Setting the volume per atom of WMo (Cmmm) by varying the biaxial strain in the (010) plane

We search for the biaxial strain in the (010) plane that sets the volume per atom of WMo (Cmmm) to 15.54 Å³ within 0.04 Å³. Each run uses EAM in LAMMPS. Calculations are available only at -2, -1, 0, +1 and +2 %.

Our first run uses 0 % and returns 15.84 Å³.
The result to date is too high. The next step follows from the fact that stretching a crystal usually gives it more volume. Setting −1 % gives 15.66 Å³.
The last two runs define a straight line. This line meets the target at about −1.7 %. We use −2 %, the nearest available setting, and obtain 15.47 Å³.
No available setting meets the target. The neighbouring settings −2 % and −1 % bracket 15.54 Å³, but both miss the tolerance. −2 % comes closest and gives 15.47 Å³. A straight line between the two results crosses the target near −1.6 %.